## Biaxial strain in the (0001) plane needed for ScTe (NiAs type) to reach a target mean nearest-neighbour distance

For ScTe (NiAs type), the biaxial strain in the (0001) plane was sought at which the mean nearest-neighbour distance equalled 2.976 Å to within 0.001 Å. All runs used PBE in CP2K. The calculations could be set up at 0, +1, +2 and +3 % and at no other settings.

Run one was done at 0 % and gave 2.951 Å.

It was known that stretching a crystal usually moves its atoms apart. As the current value was too low, the search moved to +2 %, which gave 2.967 Å.

The last two runs, joined by a straight line, indicated about +3.1 %. At +3 %, the closest available, the result was 2.976 Å.

This was within the tolerance, and the search ended after three runs.

A complete log of the runs, in order of execution, follows.

| strain (%) | mean nearest-neighbour distance (Å) |
|---|---|
| 0 | 2.951 |
| 2 | 2.967 |
| 3 | 2.976 |